## Matching a target formation energy within crystals that contain magnesium

The aim is to find, among 12 crystals that contain magnesium, a crystal whose formation energy is within 0.100 eV/atom of -0.894 eV/atom. Each candidate is calculated in turn with PBEsol in the unnamed plane-wave code.

The table lists the volume per atom of each candidate from previous calculations.

| candidate | structure | volume per atom (Å³) |
|---|---|---|
| MgScZn2 | Heusler | 17.113 |
| MgCdSi2P4 | I-4 | 20.808 |
| MgO | rock salt | 9.355 |
| K2MgZnF6 | Fm-3m | 13.010 |
| MgTe | NiAs type | 25.767 |
| MgHg4Te5 | I-4m2 | 34.286 |
| Mg2AgAu | P4/mmm | 17.426 |
| MgSc2HfO6 | R3 | 11.477 |
| MgCuO2 | Amm2 | 10.761 |
| MgSnO3 | Cmcm | 10.865 |
| Mg4Te3S | Cm | 30.262 |
| MgCd2HgTe4 | I-4 | 34.035 |

Earlier results for crystals that contain magnesium show that those with a larger volume per atom mostly have a higher formation energy, which guides the choice. For the first candidate, MgSc2HfO6, the formation energy is -3.396 eV/atom. Too low. The next candidate has a larger volume per atom: Mg4Te3S, at 30.262 Å³, gives -0.943 eV/atom. This result is within tolerance of the target, so this is the crystal sought.